Among 10 crystals that contain fluorine, one with a band gap of 10.15 eV (tolerance 0.20 eV) is sought. The band gap is calculated candidate by candidate using PBE0 in the unnamed plane-wave code. Each candidate's mean atomic mass is available beforehand and is given in the table.

```
candidate                  mean atomic mass (u)
KMgF3 (cubic perovskite)                     24
HgF2 (fluorite)                              80
BaF2 (fluorite)                              58
TlF (Pbcm)                                  112
SiF4 (I-43m)                                 21
KNiF3 (cubic perovskite)                     31
BaBrF (P4/nmm)                               79
NaF (rock salt)                              21
RbZnF3 (cubic perovskite)                    42
KCdF3 (cubic perovskite)                     42
```

In earlier results for crystals that contain fluorine, those with a higher mean atomic mass have mostly had a smaller band gap. This trend, which holds for crystals that contain fluorine, is used to guide the choice.

Starting with SiF4, the result is 11.07 eV. The value is above the target. The next candidate has a higher mean atomic mass: KNiF3, at 31 u, which gives 6.03 eV. A straight line through the last two results puts the target at a mean atomic mass of about 23 u. Of the candidates left, KMgF3 comes nearest (24 u), and it gives 10.37 eV. Search closed after three runs. On the evidence gathered, the wanted mean atomic mass should lie between 24 u and 31 u. None of the candidates not yet calculated falls in that window. Of those calculated, KMgF3 came nearest, at 10.37 eV.